In this example, the biaxial strain in the (010) plane is sought at which the density of GaNi6Bi (Pmm2) reaches 9.94 g/cm³, within 0.03 g/cm³. The question is answered by calculations with PBE in GPAW. Runs are restricted to a fixed set of settings, namely 0, +1.5, +3 and +4.5 %.

The first run is made at +4.5 %, and a value of 9.76 g/cm³ is obtained.

A value that is too low has been obtained. As stretching a crystal usually lowers its density, the next run is made at +3 %. This run yields 9.95 g/cm³.

The result is close enough to the target, 9.94 g/cm³, and no further runs are needed. In total, two runs were made.

For exactly 9.94 g/cm³, a setting of about +3.08 % would be needed, if the runs are interpolated.